Calculations with MACE-MPA-0 in MACE 0.3.16 are carried out at several values of the biaxial strain in the (0001) plane until the density of Li2Ni3SbO8 (R-3m) lies within 0.01 g/cm³ of 4.79 g/cm³. Runs can be performed only at 0, +1.5, +3 and +4.5 %.

The search begins at 0 %, which gives 4.99 g/cm³.

The search has so far produced a value that is too high. Because stretching a crystal usually lowers its density, it proceeds to +3 %, where the result is 4.78 g/cm³.

That result lies within the tolerance, and the search is complete.